The aim here is to find which of 9 crystals of four elements has an elastic constant C13 of 37.2 GPa within 3.0 GPa, calculating the elastic constant C13 with PET-OMAD-S in UPET for one candidate at a time.

For each candidate, the formation energy is already known from previous calculations and is shown below.

```
candidate    structure  formation energy (eV/atom)
HfTiVN3          P-3m1                      -1.655
AlGaIn4N6         P3m1                      -0.282
Al2InAsN2        I-4m2                      -0.428
Ti6AlInC2       P4/mmm                      -0.640
PdPtSnBi         P-6m2                      -0.413
InCdSbS            R3m                      -0.295
Al4SbPS3         P-6m2                      -0.378
Zn2Hg2Te3Se        R3m                      -0.272
Al6GaBSb8        P-42m                      -0.011
```

Since earlier results for crystals of four elements mostly pair a higher formation energy with a lower elastic constant C13, candidates were chosen with this in mind.

Ti6AlInC2 is taken first, and its elastic constant C13 comes to 72.1 GPa.

To bring the value down, the search moves to a higher formation energy and takes InCdSbS (-0.295 eV/atom), which gives 30.4 GPa.

The two most recent results, joined by a straight line, point to a formation energy near -0.351 eV/atom, and Al4SbPS3, with -0.378 eV/atom the closest of those left, gives 38.8 GPa.

This is the crystal the search was looking for, so no further candidates were examined.